Using VASP at the PBEsol level, I search 11 crystals of four elements for a formation energy of -2.28 eV/atom, with a tolerance of 0.10 eV/atom, calculating one candidate at a time. For each candidate, earlier calculations provide the mean nearest-neighbour distance, which I list below.

```json
[
  {"candidate": "Hf4Zn3SnO12", "structure": "Im-3", "mean nearest-neighbour distance (Å)": 2.08},
  {"candidate": "In4SbAs2P", "structure": "Amm2", "mean nearest-neighbour distance (Å)": 2.62},
  {"candidate": "ZnAg2SiTe4", "structure": "I-4", "mean nearest-neighbour distance (Å)": 2.60},
  {"candidate": "ZnCdHgS3", "structure": "P3m1", "mean nearest-neighbour distance (Å)": 2.43},
  {"candidate": "ErTaS2O2", "structure": "R-3m", "mean nearest-neighbour distance (Å)": 2.26},
  {"candidate": "KNaLi2Te2", "structure": "Pmma", "mean nearest-neighbour distance (Å)": 2.98},
  {"candidate": "Cs2AgBiBr6", "structure": "P4/mmm", "mean nearest-neighbour distance (Å)": 2.98},
  {"candidate": "Sr2WMoO8", "structure": "I-4", "mean nearest-neighbour distance (Å)": 1.92},
  {"candidate": "Sc3Ti2N3O4", "structure": "Immm", "mean nearest-neighbour distance (Å)": 1.96},
  {"candidate": "TiTaSiC3", "structure": "Imm2", "mean nearest-neighbour distance (Å)": 2.08},
  {"candidate": "CaNbVO6", "structure": "Cm", "mean nearest-neighbour distance (Å)": 1.85}
]
```

Among crystals of four elements, a larger mean nearest-neighbour distance has mostly gone with a higher formation energy in earlier results, and I rely on this to choose among the candidates.

1. For the first candidate, TiTaSiC3, the calculation gives -0.23 eV/atom.
2. The value lies above the target, so I select CaNbVO6, with a smaller mean nearest-neighbour distance of 1.85 Å. I find -2.81 eV/atom.
3. Following a straight line through the last two results, the target should lie near a mean nearest-neighbour distance of 1.90 Å. The closest remaining candidate, Sr2WMoO8 at 1.92 Å, gives -2.68 eV/atom.
4. Too low. A crystal with a larger mean nearest-neighbour distance comes next, namely Sc3Ti2N3O4 at 1.96 Å, which gives -2.32 eV/atom.

The value agrees with -2.28 eV/atom within the tolerance, so this crystal is the answer to the search.